Which of 13 crystals of space group Imm2 has an effective electron mass of 0.18 mₑ, to within 0.02 mₑ? Candidates are calculated one after another with PBEsol in the unnamed code. Earlier calculations provide the band gap for every candidate, as given in the following table.

| candidate | band gap (eV) |
|---|---|
| MgCdHg3S5 | 0.342 |
| Zn4BeTe2Se3 | 1.203 |
| SrHf2PbO6 | 3.386 |
| Al2Ga2InN5 | 1.485 |
| CaHf2PbO6 | 3.273 |
| BaHf2PbO6 | 3.556 |
| Zn3TeSeS | 1.052 |
| AlGa2Sb2As | 0.530 |
| Zn3Cd2TeS4 | 0.377 |
| CsRb5O6 | 1.782 |
| Zr3Ge3N8 | 0.790 |
| Al3In2As4P | 0.761 |
| Si2GeSnO8 | 2.600 |

In earlier results for crystals of space group Imm2, those with a larger band gap have, for the most part, a larger effective electron mass. The selection of candidates takes this into account.

The first candidate is Zn4BeTe2Se3, whose effective electron mass comes out as 0.12 mₑ. This lies below the target. With its larger band gap of 1.782 eV, CsRb5O6 is calculated next and gives 0.65 mₑ. A linear estimate from the two most recent results places the target near a band gap of 1.269 eV. The closest remaining candidate is Al2Ga2InN5 (1.485 eV), which yields 0.19 mₑ. The deviation from the target is within the tolerance, which identifies this crystal as the one sought.